Finding the biaxial strain in the (100) plane that gives Sr2ZrSnO6 (I4/m) a chosen minimum direct gap

Using PBEsol in GPAW 26.7.0, we search for the biaxial strain in the (100) plane at which the minimum direct gap of Sr2ZrSnO6 (I4/m) comes to 3.917 eV, allowing a deviation of 0.010 eV. The setting must come from the list -0.75, 0, +0.75 and +1.5 %, as these are the only values at which a run is possible.

We begin at 0 % and obtain 4.101 eV.

This value is too high, and one run does not tell us which way to go, so we add a second run at -0.75 %. It gives 4.180 eV.

The last two runs, joined by a straight line, point to roughly +1.75 %. We choose +1.5 %, the nearest available setting, and find 3.921 eV.

This meets the target 3.917 eV within the tolerance and ends the search after three runs.